Exercise: at which biaxial strain in the (100) plane does the in-plane stress of CsPbBrCl2 (P4/mmm) reach 0.6 GPa, within 0.1 GPa? We answer this with PBE calculations in GPAW. Consider only -2.4, -1.2, +1.2 and +2.4 %, since runs at any other setting are not possible here.

The run at -1.2 % returns -0.7 GPa.

The current result is too low. It is known that more stretching needs more tensile stress. The search therefore moves to +1.2 %, which gives 0.6 GPa.

The result is within the tolerance of the target value, so no further run is needed. The search took two runs.